For NaZnF3 (Pnma), which biaxial strain in the (001) plane gives a minimum direct gap of 3.952 eV, within 0.009 eV? We answer this with calculations in CP2K, using PBE. The crystal structures had been relaxed beforehand with another method, r2SCAN. Only the settings -3, -1.5, 0, +1.5 and +3 % are available for calculation.

We begin at 0 %, which gives 3.911 eV.

That is too low, and one run does not show which way to go, so a second run is made at −1.5 %. It gives 3.956 eV. That is close enough to the target to count, and the search ends here.